Finding the biaxial strain in the (100) plane that gives Ti2Ta2Si3Ge (Pmm2) a wanted volume per atom

Our aim is to tune the biaxial strain in the (100) plane until the volume per atom of Ti2Ta2Si3Ge (Pmm2) equals 15.45 Å³ within 0.03 Å³, with every step computed using PBE in the unnamed code. A run is possible at each of -1.6, -0.8, 0, +0.8 and +1.6 %, and these are the only settings we can use.

Starting at −1.6 %, we obtain 15.29 Å³. The result up to this point is too low. It is known that stretching a crystal usually gives it more volume, so the setting has to be shifted accordingly, and with −0.8 % the calculation gives 15.45 Å³. This meets the target of 15.45 Å³ within the tolerance, and so the search is finished.